Target: an ionisation energy of 4.347 eV (tolerance 0.050 eV) among 11 films with (10-10) faces. I run PBE in PySCF 2.15.1 on one candidate after another. Before these calculations I had relaxed all crystal structures with PBEsol.

For each candidate the band gap is already known from earlier calculations, as follows.

```
candidate        crystal structure                     film  band gap (eV)
Cd3Te2Se(10-10)                  –  12 Å, Se at the surface           1.29
ZnSe(10-10)                      –  10 Å, Se at the surface           1.83
GaP(10-10)                wurtzite                    6.6 Å           1.52
GaSb(10-10)                      –  11 Å, Sb at the surface           0.42
Cd3Te2S(10-10)                   –   12 Å, S at the surface           1.15
CdTe(10-10)                      –  12 Å, Te at the surface           1.41
Zn3TeSe2(10-10)                  –  10 Å, Te at the surface           1.22
K2HgAs(10-10)             P6_3/mmc                    9.0 Å           0.19
BP(10-10)                 wurtzite                   11.0 Å           0.61
Sn3Te2Se(10-10)              P-3m1                    7.6 Å           0.37
AlN(10-10)                wurtzite                   10.8 Å           2.77
```

I go by a trend from earlier results for films with (10-10) faces: the ones with a larger band gap mostly also have a higher ionisation energy.

Run 1 is ZnSe(10-10), giving 5.542 eV.

Since the value is too high, I pick Cd3Te2S(10-10), whose band gap is smaller at 1.15 eV. Result: 5.455 eV.

Too high, so next a crystal with a smaller band gap: K2HgAs(10-10), at 0.19 eV. It gives 2.339 eV.

Taking the last two results as a straight line, the target lies at a band gap near 0.81 eV, so I calculate BP(10-10) (0.61 eV) next: 5.106 eV.

The linear estimate from the last two results is a band gap of roughly 0.49 eV. The closest remaining candidate is GaSb(10-10), at 0.42 eV. Result: 4.375 eV.

This crystal meets the target of 4.347 eV, and the search is over.